**Finding the share of Sb replaced by As that gives AlGa5Sb6 (C222) the wanted lattice parameter a**

At what share of Sb replaced by As does the lattice parameter a of AlGa5Sb6 (C222) come to 5.668 Å (within 0.020 Å)? To find out, we ran MACE-MPA-0+D3(BJ) calculations in MACE. Only a fixed set of settings is available for runs, namely 0, 33.3, 66.7, 83.3 and 100 %.

At 0 %, the first calculation gives 6.126 Å.

The first run already used the setting at one end of the range, and the result came out too high. That leaves only the settings on one side, so the next run uses 66.7 %, which gives 5.830 Å.

The step helped but did not get us there, so we push on to 100 %, which gives 5.675 Å.

This is close enough to the target of 5.668 Å, which ends the search after three runs.

All runs mentioned so far are listed below in the order they were carried out.

| share replaced (%) | a (Å) |
|---|---|
| 0 | 6.126 |
| 66.7 | 5.830 |
| 100 | 5.675 |